# Matching a wanted minimum direct gap within crystals of three elements

The task is to find a minimum direct gap of 3.88 eV, within 0.10 eV, among 11 crystals of three elements. Candidates are calculated one at a time using r2SCAN+D3(BJ) in VASP.

The table lists the mean nearest-neighbour distance for each candidate, taken from earlier calculations.

| candidate | structure | mean nearest-neighbour distance (Å) |
|---|---|---|
| AlH2N | P3m1 | 1.3160 |
| AlIn7S8 | Cm | 2.4704 |
| HfPtS4 | P-3m1 | 2.4589 |
| Ga2SeS | Cm | 2.3830 |
| P8TeSe11 | P1 | 2.2928 |
| Mo2TeS3 | Cm | 2.4463 |
| Zn2In2S5 | R3m | 2.3790 |
| AlB2N3 | P-4m2 | 1.6585 |
| W2MoS6 | P3m1 | 2.4035 |
| LiBeAs | P4/nmm | 2.4112 |
| In2Ge2O7 | Fd-3m | 1.9439 |

The choice is guided by earlier results for crystals of three elements: where the mean nearest-neighbour distance is larger, the minimum direct gap is mostly smaller.

1. We begin with W2MoS6, which gives 1.59 eV.
2. Since the value is below the target, we turn to AlB2N3, with a smaller mean nearest-neighbour distance of 1.6585 Å. It returns 3.93 eV.

This crystal falls within the tolerance and is therefore the match. The search took two runs.